Calculations with PBEsol in VASP 6.6.1 were run on one candidate at a time to find which of 11 crystals that contain platinum had a formation energy of 0.1626 eV/atom, within 0.0300 eV/atom. Values of volume per atom for each candidate, taken from earlier calculations, were as follows.

| candidate | volume per atom (Å³) |
|---|---|
| AlCuPt2 (P3m1) | 14.0 |
| Pt4Si3Ge (R3m) | 15.0 |
| TiPt7Si8 (Pm) | 14.9 |
| NiCu3Pt2 (Cm) | 12.5 |
| Al3Pt (Pm-3n) | 15.1 |
| Ni7PdPtRu3 (Pmmm) | 11.9 |
| Ni2PtRu3 (Pmma) | 12.7 |
| Ni2PdPt (Pmm2) | 12.7 |
| ScGaAgPt (F-43m) | 16.2 |
| Pt4Si3Ge (Pmn2_1) | 15.2 |
| PtMo (WC type) | 15.0 |

For crystals that contain platinum, earlier results indicated that formation energy mostly fell as volume per atom rose, with a larger volume per atom giving a lower formation energy. Candidates were chosen accordingly.

The first candidate was Al3Pt, with a formation energy of -0.5277 eV/atom. Being too low, the value called for a crystal with a smaller volume per atom. Ni7PdPtRu3, at 11.9 Å³, was chosen and gave 0.1663 eV/atom. This crystal met the tolerance, and the search ended with it. In total, two runs were made.